We now ask at which share of O replaced by S the lattice parameter c of HfTi3O8 (Cmmm) reaches 6.1462 Å, to within 0.0300 Å, and we answer this with calculations using WC in SIESTA 5.4.2. The calculations, however, can be carried out only at 0, 25, 50, 87.5 and 100 %, so any answer has to come from among these settings.

We begin at 50 %, where the calculation yields 6.1946 Å. We are above the target and need a second point to see which way to go. At 0 % the calculation gives 6.0449 Å. By a linear estimate from the last two runs, the target should lie at about 34 %. The run at 25 %, the nearest setting available, gives 6.1314 Å. This meets the target of 6.1462 Å within the tolerance, which brings the search to an end.